The question addressed was at what biaxial strain in the (10-10) plane the in-plane stress of AlGaO3 (R-3) would be 4.549 GPa, with a tolerance of 1.000 GPa. It was answered by a series of MACE-MPA-0 calculations in MACE 0.3.16. Only the settings -2.4, -1.2, +1.2 and +2.4 % were accessible to the calculations.

The search began at −2.4 %, where the result was −10.125 GPa. The current value was too low, and because more stretching needs more tensile stress, the search turned to the side this implied. At +1.2 % the result was 4.662 GPa.

This value satisfied the tolerance set for the target, and the search finished after two runs in total. Exactly 4.549 GPa would be reached, by interpolation between the runs, at about +1.17 %.